We look for the thickness of a film with (11-20) faces that gives CoPt (WC type) a mean nearest-neighbour distance of 2.44 Å, to within 0.01 Å, using PBEsol in the unnamed plane-wave code. The only settings we can calculate are 5.4, 6.7, 8 and 9.4 Å.

We begin with 8 Å, which yields 2.47 Å. Too high so far, and the direction is unclear from a single run. We add a run at 9.4 Å: 2.48 Å. We reverse direction and run at 5.4 Å, since the last step goes the wrong way. Result: 2.44 Å. The value is close enough to 2.44 Å, so the search closes after three runs.